**Searching crystals of space group R3m for a wanted density**

The question is which of 12 crystals of space group R3m has a density of 3.3 g/cm³, within 0.2 g/cm³. The density is calculated for one candidate at a time with PBEsol in GPAW. Each candidate's mean atomic mass is already available and appears in the table below.

```
candidate   mean atomic mass (u)
LiInPI                        70
SnPbTeSe                     133
YBiTeSe                      126
KInPI                         78
CdGeAs2                       84
NaInPI                        74
Ti7TaC4                       47
Ti7VC4                        36
Zn3Al2Pt3                    104
NaLi2AgCl4                    36
Si3Ge4Sn3                     73
SiC3                          16
```

The choice is guided by earlier results for crystals of space group R3m. In these, crystals with a higher mean atomic mass mostly also have a higher density.

The first candidate is NaInPI, and its density comes out as 4.6 g/cm³. Too high, so I pick Ti7TaC4, whose mean atomic mass is lower at 47 u. Its result is 6.0 g/cm³. The result for Ti7TaC4 moved away from the target, against the rule of thumb, so mean atomic mass is not all that matters. The search continues. Since the value is too high, a lower mean atomic mass is needed. SiC3 has 16 u and gives 3.3 g/cm³. The search is complete after three runs, since this crystal is the one that was looked for.